At what biaxial strain in the (100) plane does the mean nearest-neighbour distance of Cu2SeS (P3m1) reach 2.2782 Å, within 0.0010 Å? Calculations with PBEsol in VASP are used to answer this. Calculations are available only at -3, -2, -1 and 0 %.

The search begins at −2 %, with a result of 2.2687 Å. The value so far is too low. Since stretching a crystal usually moves its atoms apart, the next setting is −1 %, which gives 2.2746 Å. Drawing a straight line through the last two results gives about −0.4 % for the target. We use 0 %, the nearest available setting, and obtain 2.2807 Å. The search ends without a match. Settings −1 % and 0 % are neighbours and bracket 2.2782 Å, yet both results fall outside the tolerance. The nearest result is 2.2807 Å, from 0 %, and a straight line between the two gives the target at roughly −0.4 %.